This search seeks the pressure at which the minimum direct gap of GaAlSb2 (P-4m2) equals 0.796 eV within 0.010 eV, computed with SCAN in GPAW. Structures were relaxed beforehand with PBEsol. Calculations are available only at 0, 2, 4 and 6 GPa.

At 0 GPa, the result is 0.648 eV. The first run, at an extreme setting, gave a value too low, so only settings on one side remain. 2 GPa is next and gives 0.796 eV. With this result within tolerance, the search for 0.796 eV ends.